### Crystals that contain oxygen and their densities: finding a match

The question is which of 14 crystals that contain oxygen has a density of 4.0 g/cm³, within 0.1 g/cm³. We calculate the density with MACE-MPA-0 in MACE 0.3.16, one candidate at a time. For each candidate the mean atomic mass is already available, as listed below.

```
candidate	structure	mean atomic mass (u)
CsW2O6	Fd-3m	66
ZnSeO4	Pnma	35
YTaO4	Pbcn	56
Zr3O	P6_322	72
TaNb2VO10	Pm	41
Sr2ZrHfO6	Pmma	54
ScIn3O6	Cm	49
YTaNbAlO8	P2	43
RbLaSn2O6	I-42m	56
Al4GaIn3O12	R3	36
K2MgTiO4	Pmm2	27
LiHf2InO6	Pmm2	57
NaScZr2O6	Amm2	35
TaNbO5	P-1	51
```

Earlier results for crystals that contain oxygen show that those with a higher mean atomic mass mostly have a higher density. That gives us a way to choose the next candidate.

First we calculate LiHf2InO6. The result is 6.5 g/cm³. We're over the target, so the next candidate should have a lower mean atomic mass. K2MgTiO4 has 27 u, and it comes out at 3.3 g/cm³. Too low. We go to a higher mean atomic mass and take NaScZr2O6, whose mean atomic mass is 35 u. That gives 3.9 g/cm³. That's close enough to 4.0 g/cm³: NaScZr2O6 comes out at 3.9 g/cm³, and we needed three runs.